# The strain along [0001] under uniaxial stress at which MgSnO3 (R3c) reaches a target volume per atom

At which strain along [0001] under uniaxial stress does the volume per atom of MgSnO3 (R3c) come to 11.149 Å³, within 0.008 Å³? I answered this with calculations using PBEsol in Quantum ESPRESSO. Only -3, -2, -1 and 0 % can be used as settings.

I started at 0 %, which gives 11.200 Å³. The value so far is too high. Since stretching a crystal usually gives it more volume, I moved to -2 %, which gave 11.088 Å³. A straight line through the last two runs reaches the target at about -0.9 %. The nearest available setting is -1 %, which gives 11.144 Å³. This is within the tolerance of the target, so I stopped the search here.